We search 11 films that contain phosphorus for an electron affinity of 3.967 eV, within 0.040 eV, running PBEsol in GPAW for one candidate at a time. All structures used here come from a prior relaxation with r2SCAN.

Earlier calculations give the following values of band gap for the candidates:

```
candidate	crystal structure	film	band gap (eV)
Al2Ga2AsP3(010)	Cm	3.9 Å	2.04
AlGaInP3(010)	Cm	3.9 Å	2.06
AlInAsP(11-20)	P3m1	8.2 Å	1.69
HgP4(010)	P2_1/c	7.8 Å	0.43
AlGa2P3(100)	C2	11.6 Å	1.17
AlSiP3(001)	Pnma	12.1 Å	0.43
GaIn3P4(010)	Cm	4.1 Å	1.97
GaInSbP(11-20)	P3m1	4.2 Å	1.40
Al2GaAsP2(010)	Imm2	3.9 Å	2.08
Sc2BiP(11-20)	P6_3/mmc	3.8 Å	0.60
AlP(11-20)	wurtzite	15.4 Å	1.84
```

Earlier results for films that contain phosphorus show that those with a larger band gap mostly have a smaller electron affinity. We use this to guide the choice. The first candidate is GaIn3P4(010), with an electron affinity of 3.573 eV. The result is below the target, which points to a crystal with a smaller band gap. For GaInSbP(11-20), with a band gap of 1.40 eV, the value obtained is 3.731 eV. Following a straight line through the last two points, we look for a band gap near 0.55 eV. That leads to Sc2BiP(11-20) (0.60 eV), with a result of 4.771 eV. Drawing a straight line through the two latest results gives a band gap of about 1.22 eV. We take AlGa2P3(100), at 1.17 eV the closest of those left, and get 4.220 eV. The search ends here without a match. Going by the results so far and the rule that guided the search, the crystal we want should have a band gap between 1.17 eV and 1.40 eV, but none of the untried candidates falls in that range. The closest result came from GaInSbP(11-20), at 3.731 eV.